Goal: find the biaxial strain in the (111) plane at which the density of Cs4SeS4 (P-43m) reaches 3.570 g/cm³, within 0.010 g/cm³. We run PBEsol calculations in VASP. The only settings we can calculate are 0, +1.5, +3 and +4.5 %.

At 0 % the calculation returns 3.708 g/cm³. The current value is too high. Because stretching a crystal usually lowers its density, the search continues with +1.5 % and gets 3.651 g/cm³. The linear estimate from the last two runs points to +3.6 %. We run at +3 %, the closest setting we have, and get 3.595 g/cm³. The last step goes the right way but not far enough. We move on to +4.5 % and get 3.541 g/cm³. The target of 3.570 g/cm³ lies between the results for +3 % and +4.5 %, which are neighbouring settings, but neither result falls within the tolerance. The closest is +3 %, with 3.595 g/cm³. A straight line between the two results reaches the target at about +3.7 %. The search ends without a match.